Using MACE-MPA-0 in MACE 0.3.16, we search for the pressure that gives ZrHfN2 (P3m1) a volume per atom of 11.968 Å³, within 0.030 Å³. The choice is limited to 0, 3, 6 and 12 GPa, because runs were possible only at these settings.

We start at 12 GPa, which gives 11.450 Å³. Up to this point the value was too low. It is known that pressure lowers the volume per atom, so the search moved to 3 GPa and obtained 11.823 Å³. A linear estimate from the last two runs puts the target at about -0.5 GPa, so the next run is at 0 GPa, the nearest setting available. It gives 11.963 Å³. The difference from the target is within the tolerance, and the search was complete after three runs.